For Ba2HN (R-3m), the Poisson's ratio depends on the biaxial strain in the (0001) plane. The aim is a Poisson's ratio of 0.2573, within 0.0007. We calculate it with PBEsol in Quantum ESPRESSO. The choice of setting is limited. A run can be made at -1, -0.5, 0, +0.5 and +1 % only.

At -1 %, the starting point, the value is 0.2642. The value from the first run is too high. That run used the outermost setting, so nothing lies further in that direction. We therefore turn to 0 %, and obtain 0.2570.

The target of 0.2573 is thus met. The search required two runs. By interpolation, the setting for exactly 0.2573 is about -0.042 %.